**What strain along [010] under uniaxial stress brings Al4NiCuIr2 (Cmmm) to the wanted density**

At which strain along [010] under uniaxial stress does the density of Al4NiCuIr2 (Cmmm) reach 9.668 g/cm³, within 0.004 g/cm³? Calculations with PBE in VASP 6.6.1 answer this. Keep in mind that the crystal can be computed at -1.2, 0, +1.2 and +2.4 % only.

We start at 0 %. The result is 9.640 g/cm³.
The value so far is too low. Since stretching a crystal usually lowers its density, the next setting to try is −1.2 %, which gives 9.670 g/cm³.
That result is close enough to 9.668 g/cm³, and the search stops after two runs.
For exactly 9.668 g/cm³, interpolation between the runs gives a setting of about −1.12 %.